### Search over biaxial strain in the (0001) plane for a target maximum atomic spin moment in CdCu2O3 (P3m1)

The task for CdCu2O3 (P3m1) is to find the biaxial strain in the (0001) plane that brings its maximum atomic spin moment to 0.127 μB, within 0.005 μB, using PBEsol calculations in VASP. Of all possible settings, only -1.6, -0.8, 0, +0.8 and +1.6 % can be used in a run.

Starting point +0.8 % yields 0.223 μB. Above target so far. To find out which way to go, the next run is at 0 % and gives 0.180 μB.

Drawing a straight line through the two latest results puts the target at about −0.99 %, so −0.8 % is used as the nearest available setting. Result: 0.143 μB. Right direction, too short a step. Moving on to −1.6 % gives 0.130 μB. That is within tolerance, so the search stops here.